The following question is considered: at which shear strain between [001] and [010] is a mean nearest-neighbour distance of 3.0804 Å obtained for Ga3In5 (Pmmm), within 0.0040 Å? It is answered by calculations with PET-MAD-S 1.6 in UPET. The settings open to calculation are restricted to 0, +2.25, +4.5 and +6.75 %.

At 0 %, the first run yields 3.1291 Å.

A value that is too high was obtained in the first run, which used the end point of the range of settings. The remaining settings all lie on one side of it, and +4.5 % is taken next. It gives 3.0792 Å.

The deviation from the target of 3.0804 Å is within the tolerance, so the search stops here, after two runs in all.

Interpolated between the runs, the setting for exactly 3.0804 Å is about +4.39 %.